The question was at which strain along [001] under uniaxial stress the volume per atom of LiZnP (half-Heusler) reaches 15.43 Å³, within 0.01 Å³. It was answered by calculations with PET-MAD-S 1.6 in UPET. Runs can only be carried out at the following settings: -1.5, -1, -0.5 and 0 %.

The first run, at 0 %, gave 15.52 Å³. It is known that stretching a crystal usually gives it more volume. With the current value too high, the search was therefore moved to -1 %, where 15.43 Å³ was found. With this result the target of 15.43 Å³ is reached within the tolerance, and the search was ended after two runs.